# Search for the thickness of a film with (100) faces that gives GaTlSe2 (I4/mcm) the wanted electron affinity

Using VASP with LDA, a series of runs for GaTlSe2 (I4/mcm) was made to locate the thickness of a film with (100) faces that gives an electron affinity of 4.811 eV to within 0.020 eV. Runs are restricted to 3.9, 7.8, 11.7 and 15.6 Å.

The first run, at 7.8 Å, gives 5.138 eV. A second run at 15.6 Å is needed, since the first value lies above the target and says nothing about the direction. It returns 5.227 eV. Going the other way, to 3.9 Å, yields 4.802 eV. The search stops at 3.9 Å, which gives 4.802 eV and so meets the target.